Fe3Pt (Cu3Au type): setting the volume per atom by changing the biaxial strain in the (001) plane

The target is a volume per atom of 12.70 Å³ for Fe3Pt (Cu3Au type), with a tolerance of 0.01 Å³. The biaxial strain in the (001) plane is varied, and each setting is calculated with MEAM in LAMMPS 22 Jul 2025. Only the values -2.4, -1.2, 0, +1.2 and +2.4 % can be sampled in the calculations.

The first run, at 0 %, gives 12.62 Å³. The last value was too low. It is known that stretching a crystal usually gives it more volume. This points to +2.4 % as the next setting. The run gave 12.70 Å³. This meets the target of 12.70 Å³ within the tolerance. The search ends.